Which biaxial strain in its plane gives GaS (single layer) a band gap of 1.90 eV, within 0.04 eV? To find out, we calculate the band gap with PBE in CP2K 2026.2 at several settings. Only the settings 0, +1.2, +2.4 and +3.6 % are open to calculation, and no values in between can be tried.

The first run, at +3.6 %, gives 1.36 eV.

An extreme setting was used first, and it produced a value below what we want. The search can only go one way from there. The next run, with +2.4 %, gives 1.62 eV.

A straight line through the last two runs reaches the target at about +1.1 %. The nearest setting available is +1.2 %, which gives 1.89 eV.

The search is finished, since this value is close enough to 1.90 eV. It took three runs.